The target is an ionisation energy of 5.7 eV within 0.1 eV. Candidates are 15 films that contain tellurium, calculated successively with PBE+D3(BJ) in CP2K. All crystal structures had been relaxed with PBEsol prior to these calculations. From earlier calculations, the candidates have the following band gaps:

| candidate | crystal structure | film | band gap (eV) |
|---|---|---|---|
| Cd5TeSeS3(11-20) | R3m | 4.2 Å | 2.16 |
| InTe(010) | C2/m | 8.9 Å | 0.54 |
| KAgTe(100) | P4/nmm | 9.4 Å | 0.77 |
| ZnCdHgTe3(11-20) | P3m1 | 9.0 Å | 1.42 |
| Hg2TeSe(11-20) | P3m1 | 11.2 Å | 0.67 |
| Zn3TeSeS(11-20) | P3m1 | 8.1 Å | 2.00 |
| Sr2Li2TeC(100) | Pmn2_1 | 8.2 Å | 0.30 |
| Mg2Zn2TeSe3(11-20) | – | 8 Å, Te at the surface | 2.38 |
| NaSbTeSe(11-20) | R3m | 4.2 Å | 1.58 |
| ZnTe(10-10) | wurtzite | 11.1 Å | 1.71 |
| LaTeF(100) | P4/nmm | 6.4 Å | 0.88 |
| ZnCd3HgTe5(010) | Cm | 9.1 Å | 1.34 |
| Hg5Te4Se(010) | Cm | 4.6 Å | 1.47 |
| LiAgTe(110) | half-Heusler | 4.6 Å | 1.48 |
| HgZnTe2(11-20) | R3m | 8.9 Å | 1.14 |

Guided by earlier results, in which films that contain tellurium with a larger band gap mostly show a higher ionisation energy, the search proceeds accordingly. The calculation begins with LaTeF(100) and yields 4.2 eV. The value is too low. Zn3TeSeS(11-20), with a larger band gap (2.00 eV), gives 5.4 eV. Joining the last two results by a straight line gives a band gap of about 2.28 eV for the target. Mg2Zn2TeSe3(11-20), with 2.38 eV, is nearest and gives 5.7 eV. The search stops here: this is the crystal sought.